## The band gap of crystals that contain arsenic and the search for a target value

This section describes a search among 10 crystals that contain arsenic for a band gap of 2.093 eV, allowing 0.040 eV. Candidates are calculated one at a time with HSE06@PBE in GPAW. The geometries entering these calculations come from an earlier relaxation with PBEsol.

For every candidate we already know the mean atomic mass, as given in the following table.

| candidate | mean atomic mass (u) |
|---|---|
| AlIn2As3 (Cm) | 80.2 |
| In8AsP7 (Fmm2) | 75.6 |
| Li4AsH (I4_1/a) | 17.3 |
| Al3GaAsP3 (R3m) | 39.8 |
| GaAl3As4 (I-42m) | 56.3 |
| NaAsSe2 (R-3m) | 64.0 |
| AlAsO4 (I-4) | 27.7 |
| Al4Ga4Sb7As (R3m) | 82.1 |
| AlIn3AsP3 (P1) | 67.4 |
| Li4MgZn3As4 (P-43m) | 45.7 |

Earlier results for crystals that contain arsenic show that those with a higher mean atomic mass mostly have a smaller band gap. We use this to guide the choice among the candidates.

For Al4Ga4Sb7As, the first candidate, the calculation yields 0.784 eV.

Since the value is too low, we choose NaAsSe2, which has a lower mean atomic mass of 64.0 u. The calculation yields 1.304 eV.

If the value changed linearly with the mean atomic mass, the target would lie at about 36.5 u. Of the candidates still open, Al3GaAsP3 (39.8 u) is the closest, and it gives 2.074 eV.

With this value inside the tolerance, the search is complete after three runs, and this crystal is the one sought.